In this part we want to find the biaxial strain in its plane at which the minimum direct gap of In3Se2S (single layer) reaches 1.96 eV, within 0.02 eV. To answer this we ran calculations with r2SCAN in VASP 6.6.1. The runs were limited to 0, +0.5, +1 and +1.5 %, so no other settings were available to us.

The run at +1.5 % comes out at 1.82 eV. The value from the first run, at the extreme setting, was too low. With only one direction left to go, we moved on to +0.5 %. This run gave 2.00 eV. With the target between the values at +0.5 % and +1.5 %, the obvious next step is +1 %, which lies in between: 1.91 eV. In the end no setting worked. The settings +0.5 % and +1 % are neighbours, and 1.96 eV falls between their results, yet both miss the tolerance. The nearest is +0.5 %, giving 2.00 eV, and a linear interpolation puts the target at roughly +0.72 %.